Using SevenNet with SevenNet-0, we calculate the maximum zone-centre phonon frequency without LO shift of one candidate at a time until one of the 10 crystals of four elements comes within 20 cm⁻¹ of 335 cm⁻¹. Earlier calculations provide the mean nearest-neighbour distance for all candidates, listed here.

```
candidate	mean nearest-neighbour distance (Å)
TiTaNbAl9 (Fmm2)	2.7011
KLiNb2O6 (R3)	2.0017
InBiSeO2 (I4mm)	2.4285
BaHf2PbO6 (Amm2)	2.1970
TaNb3W4Mo4 (Cm)	2.7074
WSiGeO6 (P2)	1.6984
CaTi2PbO6 (Pmm2)	1.9731
CaOsSeO2 (P4/mmm)	2.2561
MgSnBi2O6 (Cm)	2.0523
Ca2HfSnO6 (Amm2)	2.1182
```

The search is guided by a trend seen in earlier results for crystals of four elements, where a larger mean nearest-neighbour distance mostly goes with a lower maximum zone-centre phonon frequency without LO shift.

We start with CaOsSeO2. Its maximum zone-centre phonon frequency without LO shift is 587 cm⁻¹.

Too high. We therefore choose TiTaNbAl9, with a larger mean nearest-neighbour distance of 2.7011 Å, and obtain 330 cm⁻¹.

This crystal is the one we were looking for, since its result lies within the tolerance of the target.